## Selection among crystals with the rock-salt structure by density

This search looks for a crystal with a density of 2.370 g/cm³, within 0.400 g/cm³, among 15 crystals with the rock-salt structure. Each candidate is calculated separately with PBE+SOC as implemented in VASP.

The table below gives the known mean atomic mass of every candidate.

```
candidate  mean atomic mass (u)
NiSb                       90.2
HfC                        95.3
RbH                        43.2
PbTe                      167.4
HgTe                      164.1
AgBr                       93.9
TaC                        96.5
RbBr                       82.7
InAs                       94.9
GaP                        50.3
AgCl                       71.7
NbAs                       83.9
RbCl                       60.5
GdN                        85.6
KI                         83.0
```

Earlier results show that for crystals with the rock-salt structure the density is mostly higher when the mean atomic mass is higher. The choice of candidates follows this trend. RbBr is calculated first. Its density is 3.154 g/cm³. Since the value exceeds the target, the search moves to a lower mean atomic mass and takes AgCl (71.7 u). Its result is 5.406 g/cm³. The value for AgCl runs counter to the rule of thumb and moves away from the target. Factors other than the mean atomic mass evidently contribute, and further candidates are examined. As the result lies above the target, RbH is chosen next for its lower mean atomic mass of 43.2 u. It yields 2.601 g/cm³. This meets the target within the tolerance, and the crystal sought is thus identified.